Setting the pressure to reach a chosen mean nearest-neighbour distance in AlSb (zinc blende)

For AlSb (zinc blende), we search for the pressure that brings the mean nearest-neighbour distance to 2.632 Å. A result within 0.002 Å counts as a match. The method is PET-OMAD-S, and the program is UPET 0.3.1. Only the following settings are possible for the runs: 0, 0.5, 1 and 2 GPa.

We start at 0 GPa. The result is 2.665 Å. The result was too high, so the setting had to change. From physics, pressure usually brings the atoms closer together. This points to 0.5 GPa, which gave 2.656 Å. A straight line through the last two runs reaches the target at about 1.83 GPa. The nearest setting we can use is 2 GPa. It gives 2.633 Å. This is within the tolerance of the target, so the search ends.